Using PET-OMAD-S as run in UPET, calculations are performed for InN (rock salt) at several values of the share of In replaced by Sc until its volume per atom lies within 0.080 Å³ of 11.703 Å³. The calculations are possible at the settings 0, 25, 50, 75 and 100 % and at no others.

As a starting point, a run at 0 % yields 12.580 Å³. With the first run at an extreme setting and its value too high, all remaining choices lay on one side. Of these, 25 % was taken next. Its result was 12.268 Å³.

A straight line through the last two results reaches the target at about 70 %. The nearest available setting is 75 %, which gives 11.530 Å³. The runs at 25 % and 75 % fall on either side of the target, and so 50 %, lying between them, is chosen next. It yields 11.915 Å³. The target of 11.703 Å³ lies between the results for 50 % and 75 %, which are neighbouring settings, yet neither result falls within the tolerance. The closest is 75 %, with 11.530 Å³. A straight line between the two results reaches the target at about 64 %.

The table below lists all of the runs described above, in the order in which they were carried out.

| share replaced (%) | volume per atom (Å³) |
|---|---|
| 0 | 12.580 |
| 25 | 12.268 |
| 75 | 11.530 |
| 50 | 11.915 |